Finding the right share of Cu replaced by Ag for a chosen mean nearest-neighbour distance in TaCu3Te2S2 (Cmm2)

We look for the share of Cu replaced by Ag that gives TaCu3Te2S2 (Cmm2) a mean nearest-neighbour distance of 2.46 Å, within 0.01 Å. Each run is a PET-OMat-S calculation in UPET. Runs were possible at a fixed set of settings only. These were 0, 33.3, 66.7 and 100 %.

At 0 %, the calculation gives 2.41 Å. The first run sat at one end of the range of settings, and its value was too low. That leaves only settings on one side. The next run uses 33.3 %. It gives 2.43 Å. The change helped but fell short. A run further along, at 66.7 %, gives 2.45 Å. The target is reached, and the search ends after three runs.